The question is which biaxial strain in the (0001) plane gives MgCO3 (R-3c) a maximum zone-centre phonon frequency without LO shift of 1454.46 cm⁻¹, within 1.00 cm⁻¹. Runs at several settings with PBEsol in VASP 6.6.1 answer it. For reference, the available settings are -1.5, -0.75, 0, +0.75 and +1.5 %, and no others.

The first run, at 0 %, gives 1447.87 cm⁻¹.

With the value too low and only one point so far, we add a run at -0.75 %, which gives 1454.80 cm⁻¹.

That is close enough to the target of 1454.46 cm⁻¹, and the search stops here.